Target: a band gap of 2.5 eV, within 0.1 eV, among 8 crystals that contain sulfur. Candidates are run one by one with MS0 in VASP. Before these calculations, each structure was relaxed with HSE06. The table gives the known mean atomic mass for every candidate.

```
candidate  structure  mean atomic mass (u)
Mg2CdSeS2     Cmc2_1                 50.69
Ga4CdSb4S        R3m                 91.04
YS2             C2/m                 51.01
Ag3AsS4       Pmn2_1                 65.85
ZnGaAsS          R3m                 60.52
GeS2           I-42d                 45.58
BeAg2SnS4        I-4                 58.96
InAg2BS4         I-4                 58.70
```

Earlier results show a pattern for crystals that contain sulfur. Those with a higher mean atomic mass mostly have a smaller band gap, which guides the next pick. The first candidate is ZnGaAsS. Its band gap comes out at 1.3 eV. Too low, so next is GeS2, with its lower mean atomic mass (45.58 u). It comes out at 3.3 eV. A linear estimate gives a mean atomic mass of about 51.56 u. The closest remaining candidate is YS2, at 51.01 u, with 2.6 eV. This crystal is the one looked for, found after three runs.